For ZrTa2NbN4 (Cmmm), I look for the pressure at which the lattice parameter b comes to 8.924 Å, within 0.002 Å, using SevenNet-l3i5 in SevenNet. The available runs cover 0, 1.5, 3 and 4.5 GPa, with nothing in between.

The first result, at 0 GPa, is 8.935 Å. So far the value comes out too high. I choose 3 GPa next because pressure usually shortens the lattice parameters, and it gives 8.911 Å. From the last two runs, a linear estimate gives about 1.4 GPa. The nearest available setting is 1.5 GPa, and there I get 8.923 Å. This lies within the tolerance, so I stop the search.